We want the biaxial strain in the (100) plane at which MnFeNi2 (Pmmm) has an in-plane stress of −5.979 GPa. A tolerance of 0.600 GPa is allowed. The runs use MEAM in LAMMPS. Only -2, -1, +1 and +2 % can be used as settings.

The first run is at −1 %. It gives −3.045 GPa.

The current result is too high. We know that more stretching needs more tensile stress. So we move to −2 %. The result there is −6.175 GPa.

Close enough. The search stops after two runs.